The task is to find the pressure that brings the mean nearest-neighbour distance of Ti3SbO2 (P-3m1) to 2.236 Å. A deviation of up to 0.002 Å is accepted. We use HSE06 in the unnamed code. The available settings are 0, 3, 6, 9 and 12 GPa. No others can be used.

The first run, at 6 GPa, gives 2.229 Å. The current result is too low. Because pressure usually brings the atoms closer together, the search turned to 0 GPa, which gave 2.252 Å.

The last two runs suggest, on a straight line, about 4.2 GPa. So the next run is at 3 GPa, the nearest setting. It gives 2.240 Å. The search ends without a match. The settings 3 GPa and 6 GPa are neighbours, and the target of 2.236 Å lies between their results. Neither result is within the tolerance. The closest is 3 GPa, with 2.240 Å. A straight line between the two results reaches the target at about 4.1 GPa.